The task is to identify, among 11 crystals that contain hafnium, one with a formation energy of −3.61 eV/atom within 0.09 eV/atom. Calculations with PBE in VASP 6.6.1 are carried out for one candidate at a time.

Earlier calculations give the following values of the mean nearest-neighbour distance for the candidates.

| candidate | structure | mean nearest-neighbour distance (Å) |
|---|---|---|
| HfTiCN | C2/m | 2.17 |
| HfAl2SnO6 | P4/mmm | 1.99 |
| HfCdSi2O7 | C2 | 1.73 |
| Sr3Hf2SnO9 | P4/mmm | 2.23 |
| ZrHfVN3 | P-3m1 | 2.19 |
| HfNbSiC | R3m | 2.35 |
| Sc4ZrHfO10 | Amm2 | 2.05 |
| BaSrHfNbO6 | F-43m | 2.22 |
| SrHfSb2S2 | P4mm | 2.76 |
| ZrHf5C2N4 | C2/m | 2.27 |
| Hf2TiVSe8 | Pm | 2.48 |

Among crystals that contain hafnium, earlier results indicate that a larger mean nearest-neighbour distance mostly goes with a higher formation energy. The selection of candidates is guided accordingly.

The first candidate is BaSrHfNbO6, whose formation energy comes out as −3.08 eV/atom. As the value is too high, the search moved to a smaller mean nearest-neighbour distance, taking Sc4ZrHfO10 (2.05 Å). The outcome was −3.55 eV/atom. This identifies the crystal sought, and no further candidates need to be examined.